This search aims to find the strain along [110] under uniaxial stress at which W7Mo (P-4m2) attains a transverse strain of 0.7 %, to within 0.1 %, using r2SCAN calculations in VASP. Runs were possible at -2, -1, +1 and +2 % and at no other settings, which limits the question to these points.

At +1 %, the initial run gives -0.3 %. The value so far was too low. Because a crystal that is stretched in one direction usually shrinks across it, the next run used -1 %, which gave 0.3 %. The straight line through the two latest points crosses the target at about -2.3 %, and the nearest available setting, -2 %, yields 0.7 %. The value is therefore acceptable, and the search concludes after three runs in total.